Searching crystals of space group P-3m1 that contain phosphorus for a set band gap

Which of 8 crystals of space group P-3m1 that contain phosphorus had a band gap of 1.586 eV, within 0.030 eV? We calculated one candidate after another with GLLB-SC in GPAW. Structural relaxation had been done separately, with PBEsol. For guidance, the mean atomic mass was already available for every candidate, as listed.

| candidate | mean atomic mass (u) |
|---|---|
| Ca3P2 | 36 |
| CaCd2P2 | 65 |
| Mg3P2 | 27 |
| SrCd2P2 | 75 |
| BaZn2P2 | 66 |
| Mg3AsP | 36 |
| SrZn2P2 | 56 |
| CaZn2P2 | 47 |

We relied on a trend seen earlier for crystals of space group P-3m1 that contain phosphorus, where those with a higher mean atomic mass mostly had a smaller band gap.

The first candidate was SrZn2P2, with a band gap of 1.509 eV.

To bring the value up, we picked CaZn2P2, with a lower mean atomic mass of 47 u, and obtained 1.591 eV.

This crystal was the one sought, which ended the search.